### The band gap across crystals of two elements: a search for one value

Using PBE in ABINIT, we calculate the band gap of 11 crystals of two elements one at a time until one reaches 7.850 eV, within 0.200 eV. The calculations start from crystal structures that r2SCAN has already relaxed. For each candidate, the table gives the known mean atomic mass.

```
candidate,structure,mean atomic mass (u)
ZnS,wurtzite,49
GeO2,I-42d,35
SnPb,P4/mmm,163
NbAg,R-3m,100
SiC,WC type,20
PbP,P4/mmm,119
TiC,rock salt,30
Al2O3,R3m,20
SiC,P3m1,20
CO2,I-42d,15
SiC,zinc blende,20
```

Among crystals of two elements, a higher mean atomic mass mostly goes with a smaller band gap, according to earlier results. This guides our next pick.

We start with GeO2, whose band gap comes out at 3.879 eV.

The result falls short, so we pick CO2, whose mean atomic mass is lower at 15 u. We obtain 7.768 eV.

That value matches the target, 7.850 eV, and the search ends after two runs.